# Matching a desired work function within a set of films that contain carbon

This section shows how to search a set of 8 films that contain carbon for a work function of 3.2 eV, within 0.1 eV. The work function of each candidate is calculated in turn with PBEsol in SIESTA. For each candidate, the mean nearest-neighbour distance is known from earlier calculations and is shown below.

```json
[
  {"candidate": "GePb2C(11-20)", "crystal structure": "R3m", "film": "6.2 Å", "mean nearest-neighbour distance (Å)": 2.1986},
  {"candidate": "TaNbCN(100)", "crystal structure": "Pmm2", "film": "7.8 Å", "mean nearest-neighbour distance (Å)": 2.1233},
  {"candidate": "Nb3CN2(010)", "crystal structure": "Amm2", "film": "4.6 Å", "mean nearest-neighbour distance (Å)": 2.0252},
  {"candidate": "TiVCN(110)", "crystal structure": "P4/mmm", "film": "6.2 Å", "mean nearest-neighbour distance (Å)": 2.0236},
  {"candidate": "SiC(10-10)", "crystal structure": "NiAs type", "film": "12.4 Å", "mean nearest-neighbour distance (Å)": 2.0076},
  {"candidate": "VC(001)", "crystal structure": "rock salt", "film": "4.1 Å", "mean nearest-neighbour distance (Å)": 2.0023},
  {"candidate": "Ti2Ru2SiC(001)", "crystal structure": "–", "film": "7 Å, C at the surface", "mean nearest-neighbour distance (Å)": 2.1817},
  {"candidate": "Nb2CN(10-10)", "crystal structure": "P-3m1", "film": "5.2 Å", "mean nearest-neighbour distance (Å)": 2.1251}
]
```

Earlier results for films that contain carbon show that those with a larger mean nearest-neighbour distance mostly have a smaller work function. We use this trend to guide our choice.

1. Our starting candidate is TiVCN(110), whose work function is found to be 3.5 eV.
2. We are above the target, so we look for a larger mean nearest-neighbour distance. The choice falls on Nb3CN2(010), with 2.0252 Å, which gives 4.0 eV.
3. This is a step in the wrong direction, although the rule of thumb suggested otherwise. The mean nearest-neighbour distance is clearly not all that counts, as the case of Nb3CN2(010) shows. We are above the target, so we look for a larger mean nearest-neighbour distance. The choice falls on Nb2CN(10-10), with 2.1251 Å, which gives 3.2 eV.

This is the crystal we were looking for, and the search ends here after three runs.